Question: at which strain along [010] under uniaxial stress does the volume per atom of CoRu3 (Imm2) reach 12.762 Å³, within 0.010 Å³? Calculations with PBE+rVV10L in VASP 6.6.1 answer it. The only available settings are -3, -1.5, 0 and +1.5 %.

The first run, at 0 %, gives 12.847 Å³. Stretching a crystal usually gives it more volume. With the current value too high, the next setting is -3 %, which yields 12.673 Å³. A straight line through the two latest runs hits the target at about -1.5 %. At -1.5 %, the nearest available setting, the result is 12.755 Å³. With this result inside the tolerance, the search is complete.